## Biaxial strain in the (001) plane required for a target minimum direct gap in YScSi2O7 (C2)

For YScSi2O7 (C2), the biaxial strain in the (001) plane is varied until the minimum direct gap is within 0.01 eV of 4.74 eV. The runs use PBE in SIESTA. Results can be obtained for -1, -0.5, 0, +0.5 and +1 %, and for no setting in between or beyond.

The search begins at 0 %, which gives 4.77 eV. A second run at +1 % is needed to establish the direction, since the first value is too high. It gives 4.69 eV. Fitting a straight line to the last two results puts the target near +0.37 %. The run is made at +0.5 %, the nearest available setting, giving 4.74 eV. This run is within the tolerance. No further settings are tried.